Our target is a minimum direct gap of 2.120 eV, with a tolerance of 0.080 eV. The candidates are 12 crystals that contain gallium. We compute their minimum direct gaps one by one with PBE in CP2K.

Earlier calculations provide one number per candidate, the mean nearest-neighbour distance. The table shows them.

<table>
<tr><th>candidate</th><th>mean nearest-neighbour distance (Å)</th></tr>
<tr><td>Ga4Tl4TeSe6S (Amm2)</td><td>2.6571</td></tr>
<tr><td>Sc2GaInN4 (Pmm2)</td><td>2.2111</td></tr>
<tr><td>YGa3InN5 (Imm2)</td><td>2.1727</td></tr>
<tr><td>VGaO4 (P-42_1m)</td><td>1.8286</td></tr>
<tr><td>Al2GaN3 (I-4m2)</td><td>1.9163</td></tr>
<tr><td>Al3GaS6 (R3)</td><td>2.3936</td></tr>
<tr><td>LuGaIn2O6 (P-6m2)</td><td>2.0966</td></tr>
<tr><td>LuGa3O6 (Cm)</td><td>1.9072</td></tr>
<tr><td>Ga2O3 (R-3)</td><td>1.9466</td></tr>
<tr><td>AlGaInAs3 (Cm)</td><td>2.5197</td></tr>
<tr><td>AlGa2As2P (Imm2)</td><td>2.4267</td></tr>
<tr><td>Y2Sc3GaN6 (R3)</td><td>2.1009</td></tr>
</table>

Earlier results for crystals that contain gallium show a trend. Those with a larger mean nearest-neighbour distance mostly have a smaller minimum direct gap. We use this to guide the choice.

The first candidate is Al2GaN3. Its minimum direct gap comes out as 3.112 eV.

The last result lies above the target. We pick Sc2GaInN4, since its mean nearest-neighbour distance of 2.2111 Å is larger. Its result is 1.684 eV.

We draw a straight line through the last two results. It reaches the target near a mean nearest-neighbour distance of 2.1211 Å. The closest candidate left is Y2Sc3GaN6 (2.1009 Å), which gives 2.075 eV.

That is close enough to 2.120 eV. This crystal is our answer.